## Target lattice parameter a in crystals with the zinc-blende structure

The task is to find, among 13 crystals with the zinc-blende structure, one with a lattice parameter a of 4.5918 Å, within 0.1000 Å. Candidates are calculated one by one with PBEsol in VASP 6.6.1.

The mean atomic mass is known for every candidate. It is given below:

```
candidate	mean atomic mass (u)
ZnCu	64.5
NaF	21.0
CuCl	49.5
BP	20.9
MnO	35.5
InP	72.9
CdSe	95.7
BeS	20.5
LaMg	81.6
MgS	28.2
MgO	20.2
KBr	59.5
CdS	72.2
```

Among crystals with the zinc-blende structure, those with a higher mean atomic mass mostly have a larger lattice parameter a. We use this trend to choose the next candidate. The first candidate is MnO. Its lattice parameter a comes out at 4.7165 Å. This is too high. The next candidate should have a lower mean atomic mass. MgS, at 28.2 u, gives 5.6497 Å. With MgS, the value went the wrong way. The mean atomic mass alone does not decide the outcome. We go on. Since the result is too high, the next choice is MgO, with a lower mean atomic mass of 20.2 u. The calculation gives 4.5695 Å. Its result lies within the tolerance of the target value, 4.5918 Å. This crystal is the one sought.